**A search over crystals of space group P6_3/mmc for a given minimum direct gap**

Using r2SCAN in VASP 6.6.1, the minimum direct gap of 13 crystals of space group P6_3/mmc is calculated one at a time until one comes to 2.9 eV, within 0.1 eV. These values were computed on structures that had already been relaxed with PBE. The table below gives the known mean atomic mass of each candidate.

\begin{tabular}{lr}
\hline
candidate & mean atomic mass (u) \\
\hline
Ba3BiN & 127.00 \\
MgO & 20.15 \\
LuYO3 & 62.37 \\
Sc2Zn2O5 & 33.41 \\
CaClF & 31.51 \\
AlCuO2 & 30.63 \\
LiO & 11.47 \\
YScO3 & 36.37 \\
KLiTe2 & 75.31 \\
ScTlS2 & 78.36 \\
RbLiTe2 & 86.90 \\
CuScO2 & 35.12 \\
Na2CO3 & 17.66 \\
\hline
\end{tabular}

The choice was guided by earlier results for crystals of space group P6_3/mmc, where those with a higher mean atomic mass mostly had a smaller minimum direct gap.

1. First came Ba3BiN. Its minimum direct gap came out at 1.0 eV.
2. The value is too low, so the next choice was RbLiTe2, whose mean atomic mass is lower at 86.90 u. It came out at 0.3 eV.
3. With RbLiTe2, the result went the wrong way, which shows that the mean atomic mass doesn't decide everything. I continued the search. Since the result is below the target, I moved to a lower mean atomic mass and took Sc2Zn2O5 (33.41 u), which gave 3.0 eV.

Since that is close enough to 2.9 eV, this crystal is the one the search was meant to find, and the search ends after three runs.